Among 8 crystals of space group R3 that contain nitrogen, which one reaches a band gap of 0.9 eV, to within 0.1 eV? Candidates are calculated one by one with LAK in VASP. These calculations start from structures relaxed earlier with r2SCAN. Each candidate's mean atomic mass is already available and appears in the table below.

| candidate | mean atomic mass (u) |
|---|---|
| ZrHf3WMoN6 | 82.5 |
| Al2Ga3InN6 | 38.5 |
| ScAlGa3InN6 | 40.0 |
| TaNb5N6 | 60.8 |
| Ga3AsN2 | 52.0 |
| Ga3PN2 | 44.7 |
| Ga3SbN2 | 59.8 |
| Sc2Ga3InN6 | 41.5 |

Earlier results for crystals of space group R3 that contain nitrogen show that those with a higher mean atomic mass mostly have a smaller band gap. This guides the choice of the next candidate.

Starting with Ga3AsN2, the band gap is 0.2 eV. The value falls short, so I move to Ga3PN2, where the mean atomic mass is lower (44.7 u). It gives 0.9 eV. That matches the target of 0.9 eV, and the search stops after two runs.